# Screening films with (11-20) faces by ionisation energy

Which of the 12 films with (11-20) faces reaches an ionisation energy of 4.857 eV, within 0.070 eV, follows from calculations with PBE in SIESTA, run for one candidate at a time. The crystal structures come from an earlier relaxation with a different method, LDA. Earlier calculations give the band gap of each candidate, as the following table lists.

| candidate | crystal structure | film | band gap (eV) |
|---|---|---|---|
| Ge2SnTe2Se(11-20) | P3m1 | 4.1 Å | 0.7 |
| Si3Ge(11-20) | P3m1 | 5.8 Å, H-capped | 2.2 |
| NaNbSeS(11-20) | P-6m2 | 8.5 Å | 0.2 |
| Li3Sb(11-20) | P6_3/mmc | 6.8 Å | 0.8 |
| ZnHgTeSe(11-20) | R3m | 8.5 Å | 1.5 |
| Zr2HfS6(11-20) | P-3m1 | 9.3 Å | 0.5 |
| InGaZnO4(11-20) | R3m | 4.9 Å | 1.3 |
| AlGa4As3P2(11-20) | R3m | 7.8 Å | 1.1 |
| ScAlN2(11-20) | P-6m2 | 5.2 Å | 1.1 |
| Sc2InN3(11-20) | P3m1 | 3.4 Å | 1.7 |
| GaAlSb2(11-20) | R3m | 8.6 Å | 0.7 |
| BaCuP(11-20) | P6_3/mmc | 8.2 Å | 0.3 |

Among films with (11-20) faces, a larger band gap mostly goes with a higher ionisation energy, according to earlier results. The search uses this to choose candidates.

Starting with BaCuP(11-20), the search obtains 2.441 eV. The value is too low, so Sc2InN3(11-20), with a larger band gap of 1.7 eV, comes next and gives 3.663 eV. Since the value lies below the target, the search picks Si3Ge(11-20), whose band gap of 2.2 eV is larger. It gives 5.130 eV. After three runs, the search stops with no crystal found. The results and the guiding rule give the wanted crystal a band gap between 1.7 eV and 2.2 eV, yet none of the untried candidates lies there. Si3Ge(11-20) comes closest, with 5.130 eV.